We look for the pressure that brings the mean nearest-neighbour distance of Li2TiPbO4 (I-4m2) to 2.0448 Å within 0.0010 Å, using PET-OMat-S+D3(BJ) in UPET 0.3.1. Runs are possible at 0, 2, 4 and 6 GPa, and at no other setting.

The search begins at 0 GPa, which gives 2.0732 Å.

The current result is too high. We use the fact that pressure usually brings the atoms closer together and choose 4 GPa as the next setting. This run gives 2.0537 Å.

Through the last two results, a straight line hits the target near 5.8 GPa. At 6 GPa, the nearest setting we can use, we get 2.0452 Å.

This matches the target 2.0448 Å within the tolerance, so no further run is needed. The search uses three runs.